# A beginner's guide to choosing among crystals of three elements by band gap

Our question: among 10 crystals of three elements, which one has a band gap of 3.69 eV, to within 0.08 eV? Each candidate is calculated separately with PBEsol+D3 in GPAW 26.7.0. The geometry of each crystal comes from an earlier relaxation with PBE, a separate method.

Before starting, it helps to list what we already know: the mean atomic mass of every candidate.

| candidate | structure | mean atomic mass (u) |
|---|---|---|
| Zn4TeSe3 | P-43m | 78.25 |
| MgZn2O3 | Cm | 33.84 |
| AlIn2Sb3 | I-4m2 | 103.65 |
| MgZn3Te4 | Pmm2 | 91.36 |
| GaAlAs2 | P3m1 | 61.64 |
| GaIn2As3 | P3m1 | 87.35 |
| MgZnO2 | Cmmm | 30.42 |
| GaInO3 | R32 | 46.51 |
| Ga3InO6 | Cm | 42.00 |
| AlGaO3 | R32 | 28.94 |

For crystals of three elements, earlier results suggest that a higher mean atomic mass usually goes with a smaller band gap. This helps us decide which candidate to try.

First up is Zn4TeSe3, for which we obtain 0.88 eV. Too low. The next candidate should have a lower mean atomic mass, so we take AlGaO3, at 28.94 u, and get 3.69 eV. This lies within the tolerance, so the search ends with this crystal.